For Si3Ge6Sn (Cm) I wanted the strain along [100] under uniaxial stress at which the volume per atom reaches 23.08 Å³, within 0.03 Å³. I searched for it with PBEsol calculations in the unnamed plane-wave code. The available settings are -1.2, 0, +1.2 and +2.4 %. No runs are possible between or beyond these values.

I began with a run at −1.2 % and got 22.72 Å³. At this point the result was too low. It is known that stretching a crystal usually gives it more volume, and that told me which side to search on. The next setting was 0 %, with a result of 22.89 Å³. The last two runs put the target at about +1.3 % on a straight line. At +1.2 %, the nearest available setting, I got 23.07 Å³. Since this lies within the tolerance, no further runs were needed. The search took three runs in total.

I collect all the runs from this section in the following table, in the order in which they were made.

| strain (%) | volume per atom (Å³) |
|---|---|
| −1.2 | 22.72 |
| 0 | 22.89 |
| 1.2 | 23.07 |